Screening crystals that contain lithium for a target volume per atom

Here we search for a volume per atom of 32.948 Å³, within 0.600 Å³, among 14 crystals that contain lithium. Candidates are calculated one at a time with PET-OMat-S+D3(BJ) in UPET.

Each candidate comes with a known mean atomic mass, shown in this table.

```
candidate,mean atomic mass (u)
Li8HfO6 (R-3),22.0
Li2ZrTeO6 (R3),32.9
LiAlO2 (R-3m),16.5
Li2TiF6 (P4_2/mnm),19.5
LiBr (rock salt),43.4
LiAlI4 (P-4m2),90.3
LiVPO5 (Pnma),21.1
Na3LiGe4 (Pnma),45.8
Li8ZrO6 (R-3),16.2
CsLiCoF4 (P4/mmm),39.3
Li4IrRuO6 (C2),34.8
Li2TaVO6 (R3),34.2
Li7BiO6 (R3),25.3
LiGaS2 (P-4m2),35.2
```

For crystals that contain lithium, a higher mean atomic mass mostly goes with a larger volume per atom, according to earlier results. This helps us decide which candidate to try. First we calculate Li7BiO6 and obtain 9.721 Å³. Too low. Next is LiAlI4, whose mean atomic mass is higher, at 90.3 u. Its result is 33.064 Å³. We are within the tolerance now, so the search stops here with this crystal after two runs.